Here the candidates are 11 crystals that contain niobium, and the target is a density of states near the Fermi level of 0.316 states/eV per atom within 0.030 states/eV per atom. We compute it with PBEsol in GPAW for one crystal at a time. The crystal structures had been relaxed with r2SCAN before these calculations.

For each candidate we already have the mean atomic mass, which is shown here.

```json
[
  {"candidate": "TaNb2AlW4", "structure": "P4/mmm", "mean atomic mass (u)": 141},
  {"candidate": "TaNb2C3", "structure": "Immm", "mean atomic mass (u)": 67},
  {"candidate": "Ta2Nb2CrN5", "structure": "P-6m2", "mean atomic mass (u)": 67},
  {"candidate": "Ta2Nb2VN5", "structure": "P-6m2", "mean atomic mass (u)": 67},
  {"candidate": "Nb3Sn", "structure": "Cu3Au type", "mean atomic mass (u)": 99},
  {"candidate": "TaNbCN", "structure": "P4/mmm", "mean atomic mass (u)": 75},
  {"candidate": "NbWO5", "structure": "I4mm", "mean atomic mass (u)": 51},
  {"candidate": "TiTaNbMo3", "structure": "Cmm2", "mean atomic mass (u)": 102},
  {"candidate": "Zr2HfNbSi4", "structure": "Pm", "mean atomic mass (u)": 71},
  {"candidate": "Ta4Nb2N3", "structure": "Cm", "mean atomic mass (u)": 106},
  {"candidate": "NbIr", "structure": "P4/mmm", "mean atomic mass (u)": 143}
]
```

Among crystals that contain niobium, a higher mean atomic mass has so far mostly gone with a higher density of states near the Fermi level. This guides the choice of the next candidate.

The first candidate is NbWO5, and its density of states near the Fermi level comes out as 0.263 states/eV per atom. With the value too low, the next choice is TaNb2C3, which has a higher mean atomic mass of 67 u and gives 0.336 states/eV per atom. After two runs, TaNb2C3 gives 0.336 states/eV per atom and meets the target, so we stop.